We look for the strain along [010] under uniaxial stress at which CuSn4 (Ccce) has a mean nearest-neighbour distance of 2.7464 Å, within 0.0008 Å. The runs use PBEsol in GPAW 26.7.0. The calculations are restricted to the settings -3, -2, -1 and 0 %.

At 0 %, the first run yields 2.7522 Å.

The value so far is too high. Since stretching a crystal usually moves its atoms apart, the next run uses -2 %. It gives 2.7446 Å.

The target lies between the results at -2 % and 0 %, so the next run is at -1 %, between the two. It gives 2.7488 Å.

The search ends without a match. The neighbouring settings -2 % and -1 % give results on either side of 2.7464 Å, and both lie outside the tolerance. The nearer of the two is -2 % (2.7446 Å). Linear interpolation places the target at about -1.6 %.